To find the pressure at which the volume per atom of Cu2O (Pn-3m) comes to 12.2 Å³, give or take 0.1 Å³, I did a series of PBEsol runs in VASP. I have 0, 4, 8 and 16 GPa to choose from when setting up runs, and nothing in between.

Starting at 0 GPa, I get 12.6 Å³.
The result so far is too high. Since pressure lowers the volume per atom, I moved to 8 GPa, which gives 12.0 Å³.
A straight line through the last two runs reaches the target at about 5.3 GPa. The nearest setting available is 4 GPa, which gives 12.3 Å³.
The target of 12.2 Å³ is met within the tolerance, and the search stops.